### LaScO3 (Pnma): finding the right share of La replaced by Y for a target volume per atom

What share of La replaced by Y puts the volume per atom of LaScO3 (Pnma) at 12.1 Å³? Within 0.1 Å³ is good enough. We try settings one by one with PBEsol in VASP. The choices are 0, 25, 50, 75 and 100 %. Those are the only settings we can run.

At 25 %, the result is 12.9 Å³. That's our starting point.

That's too high. One run doesn't tell us which way to go. So we try 50 % next. It gives 12.6 Å³.

A linear estimate from the last two runs says about 92 %. Closest available is 100 %. It gives 12.1 Å³.

This one is within the tolerance. So we are finished. It took three runs.